## A crystal with the wanted band gap among crystals that contain arsenic

The task is to find, among 13 crystals that contain arsenic, one whose band gap is 1.3 eV, within 0.1 eV. I calculate candidates one by one with PBE0 in VASP 6.6.1. Before these calculations, r2SCAN serves to relax the crystal structures. Here is the known mean atomic mass of every candidate.

```
candidate      structure  mean atomic mass (u)
Ga2In2SbAsP2          P1                    78
GaInAs2              R3m                    84
GaBAs2               R3m                    58
InAs                Pa-3                    95
In4AsP3            I-42m                    78
Al3GaAs3P             Pm                    51
Ca5Ga2As6           Pbam                    61
AlInSbAs            P3m1                    85
Ga5As3P2            Imm2                    64
Al3SbAs2           I-4m2                    59
ZnSiSbAs      I2_12_12_1                    73
AlBAsN               R3m                    32
NaAsCO               R3m                    31
```

Earlier results for crystals that contain arsenic show that those with a higher mean atomic mass mostly have a smaller band gap, and I use that to guide the choice. My first calculation is for Ca5Ga2As6 and gives 1.5 eV. Since the result lies above the target, I pick Ga5As3P2, whose mean atomic mass is higher at 64 u. It gives 2.5 eV. With Ga5As3P2, the result gets worse instead of better, so the mean atomic mass does not settle everything. Since the result lies above the target, I pick AlInSbAs, whose mean atomic mass is higher at 85 u. It gives 0.8 eV. Too low, so I move to a lower mean atomic mass. ZnSiSbAs has 73 u and comes out at 1.6 eV. That is too high, so I take a crystal with a higher mean atomic mass next: Ga2In2SbAsP2, whose mean atomic mass is 78 u. It gives 1.3 eV. That is within the tolerance, so this is the crystal the search was for.